Here the question is which of 8 crystals that contain oxygen gives an electronic permittivity of 11.0. A deviation of 0.2 is allowed. The electronic permittivity is calculated candidate by candidate, using PBE+D3(BJ)-ATM in the unnamed plane-wave code. Each candidate's band gap comes from an earlier calculation. The table gathers these values.

| candidate | structure | band gap (eV) |
|---|---|---|
| TiO2 | P4_2/mnm | 1.866 |
| SiO2 | P3_121 | 5.820 |
| ZrSnO3 | R3m | 2.774 |
| KSrCO3F | P-6m2 | 4.181 |
| As2O3 | P-3m1 | 0.820 |
| GeO2 | rutile | 1.384 |
| Y2O3 | P-3m1 | 4.205 |
| La2O3 | P-3m1 | 3.850 |

Among crystals that contain oxygen, a larger band gap mostly goes with a lower electronic permittivity. Earlier results show this. We use it to pick the next candidate.

1. Start with Y2O3. The calculation gives 4.4.
2. The result is below the target. A crystal with a smaller band gap is needed. As2O3 has a band gap of 0.820 eV, and it gives 11.0.

This is the crystal we were looking for.